Biaxial strain in the (0001) plane required for a target band gap in AlGa3InP5 (R3m)

At which biaxial strain in the (0001) plane does the band gap of AlGa3InP5 (R3m) come to 1.10 eV, within 0.01 eV? Calculations with PBEsol in VASP are used to answer this. No runs can be made at settings other than 0, +0.75, +1.5 and +2.25 %.

At 0 %, the first calculation gives 1.17 eV.
The first run used the setting at one end of the range. Its value was too high. Only settings on one side are left, so +1.5 % is next. It gives 1.03 eV.
Fitting a straight line to the last two results puts the target near +0.75 %. The run is made at +0.75 %, the nearest available setting, giving 1.10 eV.
This is within the tolerance, and the search ends here.

The following table gives every run described above, in chronological order.

```
strain (%),band gap (eV)
0,1.17
1.5,1.03
0.75,1.10
```